Which of 9 crystals that contain fluorine has a minimum direct gap of 3.6 eV, within 0.1 eV? We calculate the minimum direct gap with r2SCANh in VASP 6.6.1, one candidate at a time. The atomic positions and cell shapes had already been relaxed with PBE, not with the method used for these calculations.

For all candidates, the mean atomic mass is known in advance:

```
candidate,structure,mean atomic mass (u)
RbNaTiF6,F-43m,30.03
K2ClF,P4/mmm,33.16
AlF3,R-3c,20.99
Li2ClF,P4/mmm,17.08
Ba2MgF6,P-3m1,45.88
NaTiTlF6,F-43m,43.25
Na2ClF,P4/mmm,25.11
Ag2ClF,P4/mmm,67.55
KNaTiF6,F-43m,24.88
```

Among crystals that contain fluorine, a higher mean atomic mass has mostly gone with a smaller minimum direct gap in earlier results. This guides which candidate to try next.

Starting with Na2ClF, we obtain 6.8 eV.

The result lies above the target, so we pick Ba2MgF6, whose mean atomic mass of 45.88 u is higher. Its result is 7.2 eV.

Ba2MgF6 does not follow the rule of thumb, since its result lies further from the target. So the mean atomic mass is not all that counts, and the search continues. Since the result is above the target, the next candidate should have a higher mean atomic mass. We choose Ag2ClF (67.55 u), which gives 3.6 eV.

This crystal therefore meets the target of 3.6 eV, and the search is complete.